The search concerns Hf4Ti3IrSi8 (Pm): which share of Ti replaced by Zr gives a formation energy of -0.764 eV/atom, within 0.006 eV/atom? It is carried out with r2SCAN in VASP 6.6.1. The available settings are limited to 0, 33.3, 66.7 and 100 %.

The search begins at 100 %, which gives -0.779 eV/atom.

The result from the first run, made at one end of the settings, is too low. The search is thus confined to one side, and 33.3 % follows. The value obtained is -0.737 eV/atom.

The last two runs, joined by a straight line, point to about 76 %. At 66.7 %, the nearest available, -0.750 eV/atom is obtained.

The results of 66.7 % and 100 %, two neighbouring settings, lie on either side of -0.764 eV/atom. Neither is within the tolerance, so no setting is found. The nearer result is that of 66.7 %, -0.750 eV/atom. Interpolating linearly gives an estimate of about 83 %.